## Matching a required shear modulus within crystals of space group Cm that contain sulfur

We search 12 crystals of space group Cm that contain sulfur for a shear modulus of 29.26 GPa within 0.70 GPa, running SevenNet-l3i5+D3(BJ) in SevenNet on one candidate after another.

For each candidate, the volume per atom is known from earlier calculations and appears in the following table.

```
candidate,volume per atom (Å³)
Bi2Sb2Te2Se3S,28.3
Mg7ZnTeSeS6,23.5
Mg3Cd3Se2S4,19.6
Mg7HgSe2S6,23.6
GaIn2Se2S,27.2
BiSb3Te4S2,28.9
Mg8TeSeS6,23.8
Sc2AlGaS6,19.8
HfSn2Se4S2,24.4
Zn8TeSeS6,21.0
Al2GaIn3Se4S2,26.0
Zr2Se3S,24.1
```

Within crystals of space group Cm that contain sulfur, a larger volume per atom mostly means a lower shear modulus, as earlier results show. This trend steers the selection.

First, Bi2Sb2Te2Se3S yields 15.83 GPa. The value undershoots, so we select Mg7HgSe2S6, whose volume per atom of 23.6 Å³ is smaller. This gives 15.93 GPa. To raise the value, we pick a crystal with a smaller volume per atom, Mg3Cd3Se2S4 at 19.6 Å³. It gives 35.00 GPa. The straight line through the two latest results hits the target near a volume per atom of 20.8 Å³. Zn8TeSeS6, at 21.0 Å³, is the nearest remaining choice and returns 23.90 GPa. Fitting a straight line to the last two points gives a volume per atom of roughly 20.3 Å³. Of the remaining crystals, Sc2AlGaS6 comes closest at 19.8 Å³. It yields 28.83 GPa. This crystal satisfies the target of 29.26 GPa within the tolerance, and the search closes after five runs.